This section looks at the band gap of TiO2 (I4_1/amd). We look for the biaxial strain in the (110) plane where it equals 2.06 eV, within 0.01 eV. All runs use PBEsol in GPAW 26.7.0. Only the following settings are possible for the runs: -3, -2, -1 and 0 %.

We start at 0 %. The result is 2.11 eV. The search started at one end of the range, and the result was too high. That leaves only the settings on one side. I chose -2 % for the next run. The result was 2.02 eV. From the last two runs, a straight line puts the target near -1.1 %. We use -1 %, which is nearest. This gives 2.06 eV. This result is within the tolerance. The search took three runs in total.